To find the biaxial strain in the (110) plane that brings the strain normal to the plane of BP (zinc blende) to -0.91 % within 0.10 %, runs with MACE-MPA-0 in MACE 0.3.16 are made at several settings. Runs could be performed at -2.4, -1.2, +1.2 and +2.4 % and at no other settings.

A first calculation at -1.2 % gives 0.54 %. Here the value was too high, and a crystal that is stretched in a plane usually gets thinner across it. The next setting chosen on that basis was +2.4 %, giving -0.98 %. The result falls within the tolerance, which concluded the search. Interpolating between the runs places the exact value of -0.91 % at about +2.23 %.